### Locating a desired band gap among crystals that contain arsenic

I searched 10 crystals that contain arsenic for a band gap of 0.43 eV within 0.10 eV. The band gap of each candidate was computed individually with PBE in GPAW. The crystal structures were relaxed beforehand with a different method, PBEsol. The candidates and their known mean atomic masses are as follows.

| candidate | structure | mean atomic mass (u) |
|---|---|---|
| CuAsSe2 | I-42d | 74.10 |
| AlIn3As2P2 | Pm | 72.90 |
| SrAgAs | P4_2/mmc | 90.14 |
| GaInSbAs | Pm | 95.31 |
| LiAsO3 | R-3 | 25.97 |
| AlGa5In2As8 | I-4m2 | 75.29 |
| Al2Ga2Sb3As | P3m1 | 79.20 |
| AlAs | NiAs type | 50.95 |
| Nb4As3PO16 | P1 | 36.81 |
| In5As2P3 | Imm2 | 81.69 |

Earlier results show a tendency among crystals that contain arsenic: a higher mean atomic mass mostly goes with a smaller band gap. This served as a guide for the choice.

1. A first calculation for Al2Ga2Sb3As gave 0.20 eV.
2. The value was too low. AlGa5In2As8 has a lower mean atomic mass (75.29 u) and gave 0.33 eV.

That places the crystal within the tolerance, and the search among the candidates ended there.